**Al2S3 (P6_1): adjusting the biaxial strain in the (0001) plane to reach a given volume per atom**

In this exercise we ask at which biaxial strain in the (0001) plane the volume per atom of Al2S3 (P6_1) reaches 21.66 Å³, within 0.04 Å³. We answer the question with PBE calculations in the unnamed code. For this task, the runs have been set up at -1, 0, +1 and +2 % and at no other settings.

A first run at 0 % gives a value of 21.95 Å³.

Our current result is too high, and we know that stretching a crystal usually gives it more volume. This tells us which side of the range to search, and the next run, with -1 %, gives 21.66 Å³.

This lies within the tolerance of the target, so the search ends here.